A target formation energy among crystals that contain copper

Among 16 crystals that contain copper I want to find one with a formation energy of -0.481 eV/atom, within 0.080 eV/atom. The formation energy is computed with PBEsol in GPAW for one candidate after another.

From earlier calculations I already know the mean nearest-neighbour distance of each candidate:

| candidate | mean nearest-neighbour distance (Å) |
|---|---|
| Cu2Pt (R32) | 2.6176 |
| CuAu2Sn3 (P6_3/mcm) | 2.6895 |
| Cu3Ir (Cmmm) | 2.5788 |
| GaCuSeS (Cc) | 2.3113 |
| BaCuSnSe4 (I4mm) | 2.7462 |
| NbCuO3 (R-3c) | 1.9726 |
| TiCu2Ag (I-4m2) | 2.6696 |
| Ti2Nb2Cu5Ag (P4mm) | 2.6143 |
| NaCuO (I4/mmm) | 2.0075 |
| CuPtRuMo9 (P4mm) | 2.7320 |
| CuRh (Cmmm) | 2.5497 |
| Cu2AuSn (F-43m) | 2.7334 |
| InCuF4 (Cmmm) | 2.1169 |
| GaCuF4 (R-3m) | 2.0586 |
| CuAsS (Pnma) | 2.2686 |
| KNaY4Cu2S8 (Amm2) | 2.5449 |

Earlier results for crystals that contain copper show that those with a larger mean nearest-neighbour distance mostly have a higher formation energy. I use this to guide my choice. The first candidate is KNaY4Cu2S8. It gives -1.714 eV/atom. Too low, then. I move to BaCuSnSe4, whose mean nearest-neighbour distance is larger at 2.7462 Å, and get -0.511 eV/atom. This is near enough to -0.481 eV/atom, and I take this crystal as the one sought.